# Search among crystals that contain palladium for a target effective electron mass

The task is to find, among 8 crystals that contain palladium, one with an effective electron mass of 0.46 mₑ within 0.04 mₑ. The effective electron mass is calculated with rSCAN in VASP 6.6.1, candidate by candidate. Earlier calculations have already provided the band gap of every candidate:

```
candidate              band gap (eV)
Ti4PdPt3SiSn3 (R3m)              0.9
Na2PdC2 (P-3m1)                  1.0
Ti4PdPt3Si3Sn (R3m)              1.0
Ti4PdPt3Si2Sn2 (Cmm2)            0.9
K2PdC2 (P-3m1)                   1.5
Rb2PdC2 (P-3m1)                  1.7
Ti4PdPt3Si4 (P-43m)              1.0
Ti4PdPt3Sn4 (P-43m)              0.8
```

Earlier results for crystals that contain palladium show that those with a larger band gap mostly have a smaller effective electron mass. This guides the choice. Run 1, Ti4PdPt3Si2Sn2: 1.63 mₑ. The result is above the target, so the next candidate has a larger band gap. Rb2PdC2, at 1.7 eV, gives 0.45 mₑ. This is the crystal that was looked for, and the search ends.